Using VASP 6.6.1 at the r2SCAN+D3(BJ) level, we looked for a crystal among 11 sheets that contain tellurium whose minimum direct gap is 2.3 eV, within 0.1 eV, one calculation at a time.

From earlier calculations, the candidates have the following mean nearest-neighbour distances:

| candidate | form | mean nearest-neighbour distance (Å) |
|---|---|---|
| GaInTe2 | single layer | 2.6837 |
| InSbTe2Se | single layer | 2.9234 |
| WTeS | single layer | 2.5235 |
| W3TeSe2S3 | single layer | 2.4743 |
| BiSb3Te3Se3 | 2 layers | 2.8877 |
| TiPtTe2Se2 | single layer | 2.5684 |
| TeSeO6 | single layer | 1.8338 |
| GaTlTeSe | single layer | 2.6567 |
| Hg4TeSO8 | single layer | 1.8066 |
| WMoTe4 | 2 layers | 2.7205 |
| Bi2Te2S | parallel, Te over S | 3.0156 |

Earlier results for sheets that contain tellurium suggest that the minimum direct gap is mostly smaller where the mean nearest-neighbour distance is larger, and the search uses this as a guide.

1. First up is Bi2Te2S: its minimum direct gap comes out at 0.9 eV.
2. Since the value falls short, we chose W3TeSe2S3, with a smaller mean nearest-neighbour distance of 2.4743 Å, and obtained 1.7 eV.
3. Too low. A smaller mean nearest-neighbour distance should help, so TeSeO6 (1.8338 Å) comes next, giving 3.4 eV.

The search ends without a match. Judging by the results so far and the rule that guided the search, the crystal sought should have a mean nearest-neighbour distance between 1.8338 Å and 2.4743 Å, but none of the untried candidates falls within that range. The closest result was that of W3TeSe2S3, at 1.7 eV.